Candidates: 11 films that contain tellurium. Target: an electron affinity of 4.14 eV, within 0.05 eV. Method LDA, code Quantum ESPRESSO, one candidate per run. All calculations start from structures previously relaxed with PBE. Previously calculated band gap for each candidate:

```
candidate          crystal structure                     film  band gap (eV)
Hg2TeSe(11-20)                  P3m1                    9.1 Å            0.6
GeTe(11-20)                      R3m                   16.9 Å            0.6
Cd2TeSe(110)                       –   9 Å, Te at the surface            1.0
ZnTe(10-10)                        –  11 Å, Te at the surface            1.4
PdTe2(001)                      Pa-3                    6.6 Å            0.2
NaAuTe(11-20)               P6_3/mmc                    9.4 Å            1.8
ZnBeTeS(11-20)                   R3m                    7.8 Å            1.9
Zn4CdTe2S3(11-20)                R3m                    8.3 Å            1.5
LaSbTe(100)                   P4/nmm                    8.8 Å            0.2
CdPbTe2(10-10)                  R-3m                    7.8 Å            0.7
Sc2GeTe4(100)                  I-4m2                    5.9 Å            0.8
```

Trend from earlier results, limited to films that contain tellurium: larger band gap, mostly smaller electron affinity. Candidates are picked accordingly.

First calculated: CdPbTe2(10-10), at 4.43 eV.

Too high. The next choice is Cd2TeSe(110), whose band gap is larger at 1.0 eV. It yields 4.40 eV.

This is too high, so the next candidate has a larger band gap: ZnTe(10-10), with 1.4 eV. It gives 4.03 eV.

The search stops here with no match. For the band gap, the results so far and the search rule give a range of 1.0 eV to 1.4 eV, which contains no untried candidate. In total, three runs were made, and the closest was ZnTe(10-10) with 4.03 eV.